The aim is to find the biaxial strain in its plane at which the effective hole mass of MoSeS (single layer) reaches 2.12 mₑ, within 0.09 mₑ. Calculations with rSCAN in GPAW 26.7.0 are used to answer this. Only the settings 0, +1, +2 and +3 % were available for the runs.

The first run, at 0 %, gives 3.69 mₑ. The opening run sat at one end of the available settings, and the value it produced was too high. The remaining candidates all lie on one side, so +1 % comes next. Its result is 2.74 mₑ.

From the last two runs, a linear estimate puts the target at about +1.7 %. The closest setting available is +2 %, and there the result is 2.17 mₑ. The value is close enough to the target, and the search ends after three runs.